# Screening crystals of space group C2/m that contain silicon for mean nearest-neighbour distance

We seek, among 17 crystals of space group C2/m that contain silicon, a crystal whose mean nearest-neighbour distance is 2.5421 Å to within 0.0400 Å. Each candidate is calculated in turn using PET-MAD-S 1.6 in UPET 0.3.1. Known values of the mean atomic mass for the candidates are as follows.

```
candidate  mean atomic mass (u)
Si3Sn2                       64
CoNi3Si8                     38
Si3Sn                        51
Si3Ge                        39
Si3SnO8                      28
SiGe4                        64
HfSi2GeO8                    36
WMoSi2Ge2                    80
Si3Ge2                       46
Lu2Si2O7                     47
Si3Pb                        73
RuWSi4                       66
HfTiSi4                      56
WSi2GeO8                     37
SiGe3                        61
Sc2Si2O7                     23
NbWSi2Ge2                    80
```

For crystals of space group C2/m that contain silicon, earlier results indicate that the mean nearest-neighbour distance is mostly larger where the mean atomic mass is higher. The choice of candidates follows this trend.

We begin with Sc2Si2O7 and obtain 1.7092 Å. This is too low, so a crystal with a higher mean atomic mass is tried next: RuWSi4, whose mean atomic mass is 66 u. It gives 2.5412 Å. The result meets the target of 2.5421 Å, so this is the crystal that was looked for.